At which strain along [0001] under uniaxial stress does ZnS (P6_3mc) attain a mean nearest-neighbour distance of 2.337 Å, within 0.002 Å? The question was addressed by a series of PBE calculations in VASP 6.6.1. Calculations are available only at -4.5, -3, -1.5 and 0 %.

The first setting tested was -1.5 %, giving 2.344 Å. As the result is too high and stretching a crystal usually moves its atoms apart, the search was moved accordingly. With -4.5 %, 2.320 Å was obtained. A linear estimate from the last two results places the target near -2.4 %. The closest available setting is -3 %, which gave 2.332 Å. Between -3 % and -1.5 %, two adjacent settings, the target of 2.337 Å is crossed, but neither result is close enough to it. The nearest value is 2.332 Å, for -3 %. By linear interpolation, the target would be reached at about -2.4 %.